Calculations with HSE06@PBE in GPAW are used to find the pressure at which the band gap of LiBr (rock salt) is 6.375 eV, within 0.030 eV. The crystal structures used here had previously been relaxed with r2SCAN. The available runs are restricted to 0, 1.5, 3 and 6 GPa, and no intermediate settings can be computed.

The initial run is made at 0 GPa and yields 6.162 eV. The search began at an extreme of the available settings. The value obtained there was too low, which leaves only settings on one side. Of these, 1.5 GPa is taken next and gives 6.391 eV. With 6.391 eV at 1.5 GPa, the target of 6.375 eV is met, after two runs.